## A search over the share of Ti replaced by Zr for the work function of Ti2PTe2 (single layer)

This section determines the share of Ti replaced by Zr for which Ti2PTe2 (single layer) attains a work function of 5.07 eV, to within 0.01 eV, using PBEsol calculations in GPAW. Runs can be carried out only at 0, 50, 75 and 100 %, so the answer has to be found among these settings.

The initial run is made at 100 % and gives 5.10 eV. The search began at one of the two extreme settings, and the value obtained there was too high. This leaves only the settings on a single side as options, and 75 % was run next. It gave 5.07 eV. This is close enough to the target to end the search, which took two runs in total.